## Searching crystals that contain sulfur for a target minimum direct gap

This search covers 10 crystals that contain sulfur. The goal is a minimum direct gap of 1.413 eV within 0.200 eV, and we calculate candidates one at a time using LDA in VASP. The geometries come from an earlier relaxation with r2SCAN.

We already have the mean atomic mass for all candidates, as listed below.

```
candidate    structure  mean atomic mass (u)
AgHgSI            Pmma                116.86
LuAgSeS         I4_1md                 98.47
ZnS        zinc blende                 48.72
BaSO4             Cmcm                 38.90
La2SO2           P-3m1                 68.38
Cu2S          P4_32_12                 53.05
Cd2SeS            P3m1                 83.96
LaSO              Cmce                 62.32
MgSO4             Cmcm                 20.06
MgNb2S4           Pnnm                 48.34
```

In earlier results for crystals that contain sulfur, the ones whose mean atomic mass is higher mostly have a minimum direct gap that is smaller, so the mean atomic mass is a useful guide here.

To start, we calculate BaSO4 and get 5.545 eV. The value lies above the target, and LuAgSeS, whose mean atomic mass of 98.47 u is higher, is tried next. The result is 1.475 eV. This is the crystal we were looking for, so the search stops here.